Candidates are taken from 10 films with (11-20) faces that contain phosphorus and calculated one by one with the unnamed code at the PBEsol level, until one has a work function within 0.040 eV of 4.988 eV.

The mean nearest-neighbour distance of each candidate is known from earlier calculations:

```
candidate,crystal structure,film,mean nearest-neighbour distance (Å)
AlB2AsP2(11-20),P3m1,5.0 Å,2.0389
CdGeAsP(11-20),R3m,6.1 Å,2.4110
MgZnCuP2(11-20),–,"8 Å, Cu at the surface",2.3568
ScP(11-20),P6_3/mmc,9.2 Å,2.5560
Ta6SiAs2P3(11-20),–,"10 Å, Si at the surface",2.4916
Ta10B3P5C2(11-20),–,"8 Å, C at the surface",2.2528
Si2As3P5(11-20),–,"9 Å, Si at the surface",2.3037
Sc2BiP(11-20),P6_3/mmc,5.7 Å,2.6234
Ni2AsP(11-20),P-6m2,8.7 Å,2.2547
SrPdP(11-20),P6_3/mmc,8.2 Å,2.5733
```

In earlier results for films with (11-20) faces that contain phosphorus, mean nearest-neighbour distance and work function mostly move in opposite directions: a larger mean nearest-neighbour distance means a smaller work function. This informs which candidate is tried.

Ni2AsP(11-20) is calculated first. Result: 5.060 eV. Since the value is above the target, Si2As3P5(11-20) is chosen for its larger mean nearest-neighbour distance (2.3037 Å). Result: 5.015 eV. The crystal sought has been found, after two runs.